### The strain along [100] under uniaxial stress that gives AlGa2InAs4 (P-4m2) a chosen band gap

This entry records a search for the strain along [100] under uniaxial stress at which AlGa2InAs4 (P-4m2) attains a band gap of 1.142 eV to within 0.007 eV, using HSE06@PBE in GPAW. Structural relaxation was done separately, with PBEsol, prior to the calculations reported here. Calculations for this entry are available only at -3.6, -2.4, -1.2 and 0 %.

At 0 %, the starting point, the calculation yields 1.168 eV. Too high at the extreme setting, so the next run moves inward. At −1.2 % the result is 1.138 eV. The result lies within the allowed deviation from the target, so the search ends after two runs.